Which of the crystals that contain aluminium has the wanted estimated Vickers hardness

Goal: among 8 crystals that contain aluminium, find one whose estimated Vickers hardness is 7.6 GPa within 0.1 GPa. Method: r2SCAN calculations in the unnamed plane-wave code, one candidate after another.

Before choosing, we collect what is already known. Earlier calculations provide the formation energy for each candidate:

```
candidate             formation energy (eV/atom)
AlGa2In3As3P3 (P31m)                       -0.40
AlIn3As3N (P3m1)                           -0.21
Al3GaIn2As6 (P3m1)                         -0.49
Al2InAs2P (P3m1)                           -0.55
Al5Ga3Sb4As4 (Cm)                          -0.20
AlAs (zinc blende)                         -0.64
Al2GaN3 (P3m1)                             -1.30
AlP (wurtzite)                             -0.74
```

Among crystals that contain aluminium, a higher formation energy mostly goes with a lower estimated Vickers hardness, as earlier results show. We use this to choose among the candidates.

The first candidate is AlGa2In3As3P3. Its estimated Vickers hardness comes out as 5.7 GPa. Too low. Following the rule of thumb, we pick Al2InAs2P, with a lower formation energy of -0.55 eV/atom. The result is 6.1 GPa. The result is below the target. The next choice is a crystal with a lower formation energy: AlP, at -0.74 eV/atom. It gives 7.6 GPa. No further crystals need to be checked, because this result is within the tolerance. This crystal is the one that was looked for.